**Required share of Li replaced by Na for a target band gap in Li2O (antifluorite)**

Task: find the share of Li replaced by Na at which the band gap of Li2O (antifluorite) reaches 3.4 eV, within 0.1 eV. Calculations use PBEsol in ABINIT. Results can be obtained only for 0, 37.5, 62.5, 75 and 100 %.

We begin at 75 % and get 2.4 eV. Too low. The direction is not yet known. A probe at 62.5 % gives 2.7 eV. By a straight line through the last two results, the target lies at about 33 %. Closest setting: 37.5 %. It gives 3.4 eV. The result is close enough to 3.4 eV. The search ends here, after three runs.